**Finding the biaxial strain in the (0001) plane that gives ZrHfAl4C5 (R3m) a target density**

Question: at which biaxial strain in the (0001) plane does the density of ZrHfAl4C5 (R3m) reach 5.50 g/cm³, within 0.01 g/cm³? Calculations with r2SCAN in VASP 6.6.1 answer it. The only available settings are -1.5, -0.75, 0, +0.75 and +1.5 %.

First run at 0 %: 5.56 g/cm³. Because stretching a crystal usually lowers its density, a value that is too high points to +1.5 % as the next setting. It gives 5.43 g/cm³.

A straight line through the two latest runs hits the target at about +0.69 %. At +0.75 %, the nearest available setting, the result is 5.49 g/cm³. The result is within tolerance, which ends the search after three runs.